The question was at which biaxial strain in the (001) plane the density of Al3GaSb4 (P-43m) reached 4.47 g/cm³, within 0.01 g/cm³. It was answered with PET-OMAD-S calculations in UPET. Runs were available for -2, -1, 0, +1 and +2 %, and only for these.

The first run, at -2 %, gave 4.66 g/cm³.

The result up to this point was too high, and stretching a crystal usually lowers its density. The search accordingly moved to 0 %, where the value was 4.57 g/cm³.

The straight line through the last two points crossed the target at about +2.2 %. At +2 %, the nearest setting, the result was 4.47 g/cm³.

This was within the tolerance, and the search ended after three runs.

The runs described above are listed below in the order in which they were carried out.

| strain (%) | density (g/cm³) |
|---|---|
| -2 | 4.66 |
| 0 | 4.57 |
| 2 | 4.47 |